Finding the share of S replaced by Se that gives MgS (rock salt) the wanted lattice parameter a

This entry tracks the search for the share of S replaced by Se that brings the lattice parameter a of MgS (rock salt) to 5.419 Å, within 0.010 Å, using PET-OMAD-S calculations in UPET 0.3.1. We only have calculations at 0, 50, 75 and 100 %, so those are the settings to choose from.

Starting at 0 %, we get 5.178 Å. At the end of the range, the first run gave a value that is too low. That leaves settings on one side only. Next is 50 %, which gives 5.320 Å.

Going by a straight line through the last two runs, the target should be at about 85 %. Running at the nearest setting, 75 %, gives 5.386 Å. Right direction, too small a step. A run further along, at 100 %, comes out at 5.447 Å. Between the neighbouring settings 75 % and 100 % the result passes the target of 5.419 Å, but both miss it by more than the tolerance. So no setting fits. The closest one is 100 %, with 5.447 Å, and a straight line between the two results crosses the target at about 89 %.